Task: among 13 crystals of space group P3m1, find one with a mean nearest-neighbour distance of 2.568 Å ± 0.030 Å. Candidates are calculated one by one with PBEsol in VASP 6.6.1.

Candidates and their mean atomic masses, known in advance:

```json
[
  {"candidate": "GaIn4As3N8", "mean atomic mass (u)": 54},
  {"candidate": "Ta3NbCo8", "mean atomic mass (u)": 92},
  {"candidate": "CuInS2", "mean atomic mass (u)": 61},
  {"candidate": "TiTaN2", "mean atomic mass (u)": 64},
  {"candidate": "InNiSn", "mean atomic mass (u)": 97},
  {"candidate": "Ca2Mg4Bi3As", "mean atomic mass (u)": 88},
  {"candidate": "Co5Ni4Pd", "mean atomic mass (u)": 64},
  {"candidate": "Sr4AlGa3Si4H4", "mean atomic mass (u)": 44},
  {"candidate": "AlB2Sb2P", "mean atomic mass (u)": 54},
  {"candidate": "Mg2HgSeS2", "mean atomic mass (u)": 65},
  {"candidate": "Zn3HgSe2S2", "mean atomic mass (u)": 77},
  {"candidate": "SrHfS3", "mean atomic mass (u)": 72},
  {"candidate": "Zn7CdO8", "mean atomic mass (u)": 44}
]
```

Previous results show that, for crystals of space group P3m1, the mean atomic masses and mean nearest-neighbour distances mostly rise together: a higher mean atomic mass goes with a larger mean nearest-neighbour distance. The choice was made accordingly.

The first candidate is Ta3NbCo8. Its mean nearest-neighbour distance comes out as 2.471 Å.

Below target, hence a candidate with a higher mean atomic mass: InNiSn (mean atomic mass 97 u) gives 2.586 Å.

This crystal is the one sought, and the search ends here.